Here I looked for the pressure that gives La2ScAlO6 (P4/mmm) a lattice parameter a of 3.952 Å, allowing a deviation of 0.002 Å. All runs used MACE-MPA-0 in MACE. One thing to be aware of is that the setting cannot be varied freely. Runs are possible at 0, 1.5, 3 and 4.5 GPa and at no other values.

I started at 0 GPa, which gives 3.964 Å. The current result is too high, and pressure usually shortens the lattice parameters. Putting those two together, the next setting to try was 1.5 GPa. It gave 3.953 Å. This is close enough to the target of 3.952 Å, and the search ends after two runs.